### Screening crystals that contain scandium for a target volume per atom

Among 12 crystals that contain scandium, a crystal with a volume per atom of 9.403 Å³, within 0.600 Å³, is sought. The candidates are calculated individually with PBE in VASP 6.6.1. The mean atomic mass of each candidate is already known and is listed below.

\begin{tabular}{lrr}
\hline
candidate & structure & mean atomic mass (u) \\
\hline
ScCuTe2 & P3m1 & 90.93 \\
ScBSe3 & I-4m2 & 58.54 \\
Sc2GaInO6 & P-3m1 & 37.04 \\
ScAuF4 & R-3m & 52.99 \\
ScPdSb & half-Heusler & 91.05 \\
LuScAl2O6 & P-3m1 & 36.99 \\
Sc2Ga2SiO8 & C2/m & 29.65 \\
ScCrAu2O4 & P-3m1 & 69.36 \\
Sc2AlGaSb4 & P4/mmm & 84.21 \\
LiScS2 & P3m1 & 29.00 \\
Sc2BN3 & P-3m1 & 23.79 \\
Sc3GaB2N6 & Cm & 25.85 \\
\hline
\end{tabular}

For crystals that contain scandium, previous results indicate that the volume per atom is mostly larger where the mean atomic mass is higher. The choice of candidates is guided accordingly.

1. The first result, for ScBSe3, is 20.753 Å³.
2. The result is too high, so a crystal with a lower mean atomic mass is taken next: Sc3GaB2N6, with a mean atomic mass of 25.85 u. It gives 11.601 Å³.
3. The value lies above the target. Moving to a lower mean atomic mass, the next choice is Sc2BN3 (mean atomic mass: 23.79 u), with the result 9.499 Å³.

This is the crystal that was sought, and the search ends here.